At which pressure does the lattice parameter a of TiB2 (P6/mmm) come to 3.003 Å, within 0.001 Å? I used PBEsol calculations in the unnamed plane-wave code to find out. My runs can be set up at 0, 1.5, 3 and 4.5 GPa and nowhere else.

I started at 3 GPa, which gives 3.008 Å. So far the value is too high. Since pressure usually shortens the lattice parameters, I moved to 4.5 GPa, which gives 3.003 Å. I accepted this value, since it lies within the tolerance, and made no further runs.